Here is the search for a maximum zone-centre phonon frequency without LO shift of 755 cm⁻¹, within 20 cm⁻¹, among 12 crystals of four elements. Each candidate was calculated in turn with PET-MAD-S 1.6 in UPET. I have listed the bulk modulus for every candidate below, as known from earlier calculations.

| candidate | structure | bulk modulus (GPa) |
|---|---|---|
| Mg4CdSe4S | Imm2 | 49.55 |
| Ta4VCN4 | Cm | 284.45 |
| InAuPd2Sn | P3m1 | 107.13 |
| Zr6AlSiC4 | P-6m2 | 149.70 |
| Ga3AsPN | P3m1 | 92.44 |
| LiNiIO6 | P312 | 74.49 |
| AlGa2In3Sb6 | Cm | 45.17 |
| Ge4Sn3Te6Se | Cm | 27.75 |
| Ga2In4Sb3P3 | P3m1 | 51.70 |
| Sr6GeSN2 | P4/mmm | 49.27 |
| Cd5HgTeSe5 | Cm | 45.17 |
| YScGaN3 | P3m1 | 187.18 |

The guide here was a trend from earlier results for crystals of four elements, in which a higher bulk modulus mostly comes with a higher maximum zone-centre phonon frequency without LO shift.

First up was Sr6GeSN2, with a result of 456 cm⁻¹.

That is too low, so the next candidate needed a higher bulk modulus: Zr6AlSiC4, with 149.70 GPa. It gave 618 cm⁻¹.

Since the result was too low, I moved to a crystal with a higher bulk modulus, YScGaN3 (187.18 GPa), and got 665 cm⁻¹.

A straight line through the last two results puts the target at a bulk modulus of about 258.95 GPa. Of the candidates left, Ta4VCN4 comes nearest (284.45 GPa), and it gave 745 cm⁻¹.

This one fits, and the search ended after four runs.